Target shear modulus search in crystals of two elements

Using CP2K with PBE, candidates from 16 crystals of two elements are calculated one by one until one has a shear modulus of 110.30 GPa within 5.00 GPa.

Known values of the volume per atom, from earlier calculations, for each candidate:

```
candidate             volume per atom (Å³)
RuSi (P2_13)                          13.3
NbTe4 (P4/mcc)                        31.1
TiAg3 (Cu3Au type)                    18.1
CoGe (CsCl type)                      12.7
Co2P (antifluorite)                   11.4
PtAs2 (Pnnm)                          19.3
IrSi (P2_13)                          13.5
NiW (P4/mmm)                          13.4
PtRu5 (P-6m2)                         14.1
ScAs (rock salt)                      20.7
La3Sn (Cu3Au type)                    33.2
TaC (rock salt)                       11.1
Si3Sn (Fmm2)                          25.3
Al2Ru (antifluorite)                  16.9
SrSi2 (P4_132)                        23.4
GeSn (wurtzite)                       30.1
```

Earlier results for crystals of two elements show that those with a larger volume per atom mostly have a lower shear modulus. This guides the choice.

A first calculation, for NiW, returns 103.68 GPa.

With the value too low, CoGe is tried next for its smaller volume per atom of 12.7 Å³. Result: 39.00 GPa.

This time the rule fails: CoGe moves away from the target, so more than volume per atom is at play. The search proceeds. With the value too low, TaC is tried next for its smaller volume per atom of 11.1 Å³. Result: 223.64 GPa.

Drawing a straight line through the last two points suggests a volume per atom of roughly 12.1 Å³, so Co2P (11.4 Å³) is next. It gives 110.93 GPa.

With a result matching 110.30 GPa, this crystal is the one looked for. It took four runs.